### Selecting from crystals that contain strontium a crystal with a chosen effective hole mass

Here the search runs over 10 crystals that contain strontium. The aim is an effective hole mass of 0.21 mₑ, within 0.04 mₑ, and each candidate is calculated separately with WC in FLEUR MaX-R8.1. The crystal structures had been relaxed beforehand with another method, PBEsol. The following table gives, for each candidate, the band gap obtained in earlier calculations.

| candidate | structure | band gap (eV) |
|---|---|---|
| SrCaMg4Sb4 | C2/m | 0.8 |
| SrZrAl2O6 | P4/mmm | 1.7 |
| SrHfS3 | P3m1 | 1.3 |
| SrPb3Se2S2 | R-3m | 0.7 |
| SrTe | rock salt | 1.6 |
| SrSe | rock salt | 2.0 |
| Sr2PdTeO6 | I4/m | 0.9 |
| SrPb3Te4 | Pm-3m | 0.8 |
| Sr3PbTe4 | Pm-3m | 1.3 |
| Sr2TiO4 | I4/mmm | 2.0 |

The choice is guided by what earlier results show for crystals that contain strontium: a larger band gap usually comes with a larger effective hole mass. We begin with Sr2PdTeO6 and obtain 1.26 mₑ. The result lies above the target. We therefore turn to a crystal with a smaller band gap, namely SrPb3Se2S2 (0.7 eV), and obtain 0.20 mₑ. This crystal satisfies the search, which ends here after two runs.